Using PBEsol in Quantum ESPRESSO 7.5, we calculate the strain normal to the plane of ZnSe (zinc blende) at several settings of the biaxial strain in the (001) plane, looking for the one that gives -1.7 % within 0.2 %. Runs are available at -2, -1, +1 and +2 % and at no other settings.

Starting at +2 %, the calculation returns -2.4 %.
Our current value is too low. Because a crystal that is stretched in a plane usually gets thinner across it, the next run uses -1 %, and the result is 1.2 %.
From a linear estimate through the last two runs we get about +1.4 %, so we run at the nearest available setting, +1 %. It gives -1.2 %.
No setting reaches the target within the tolerance. The target of -1.7 % lies between the results for the neighbouring settings +1 % and +2 %, but neither result is close enough. The closest is +1 %, with -1.2 %. A straight line between the two results reaches the target at about +1.4 %.